### Tuning Si5GeN8 (R-3m) to a set volume per atom through the pressure

For Si5GeN8 (R-3m), the pressure is changed until the volume per atom comes to 8.664 Å³, within 0.009 Å³. Method: PET-OMat-S. Program: UPET. Runs are available only at 0, 1.5, 3 and 6 GPa.

The first run is at 3 GPa. It gives 8.624 Å³. The value is too low, and pressure lowers the volume per atom. So 1.5 GPa comes next. It gives 8.669 Å³. This meets the target of 8.664 Å³. No further runs. Exactly 8.664 Å³ would lie at about 1.67 GPa, interpolated between runs.